We look for the biaxial strain in the (001) plane that brings the density of SrTiNbSnO6 (F-43m) to 5.72 g/cm³, allowing a deviation of 0.01 g/cm³. The runs are PBE calculations carried out in VASP. Calculations are available only at -1.5, -0.75, 0, +0.75 and +1.5 %, so the answer has to be chosen from among these settings.

At -1.5 %, the first run gives a value of 5.84 g/cm³.

We know that stretching a crystal usually lowers its density. With the value so far too high, this tells us to continue with 0 %, and that run yields 5.72 g/cm³. That is the answer: 0 %, with a value of 5.72 g/cm³, meets the target of 5.72 g/cm³, found after two runs.